## Target volume per atom: a search among crystals that contain bismuth

Goal: find among 13 crystals that contain bismuth one with a volume per atom of 29.3 Å³ within 0.9 Å³. Candidates are calculated one after another using PBEsol in GPAW 26.7.0. The table lists the mean atomic mass of all candidates, known beforehand.

```
candidate      structure  mean atomic mass (u)
Ni2BiAs            P-6m2                   100
Al3BiAsP            Imm2                    66
Ga3Bi2As            P3m1                   117
Bi2Te3              C2/c                   160
Cu3Ag3SnBi          Pmm2                   105
BiSbTe              P3m1                   153
RuBiO3               R3c                    72
Rb2CuBiCl6         P-3m1                    66
Cu2AuBi3           P-3m1                   159
CaTlBi      half-Heusler                   151
LuTi2BiO6         P4/mmm                    58
BaBi3         Cu3Au type                   191
Ta2Ge2BiSb          P4mm                   140
```

For crystals that contain bismuth, earlier results link mean atomic mass and volume per atom. A higher mean atomic mass mostly means a larger volume per atom. The next candidate is chosen on that basis. Candidate 1 is CaTlBi. The calculated volume per atom is 33.7 Å³. The value is too high, so the search moves to a lower mean atomic mass. Ga3Bi2As has 117 u, and its result is 28.7 Å³. This crystal fits. The search is complete after two runs.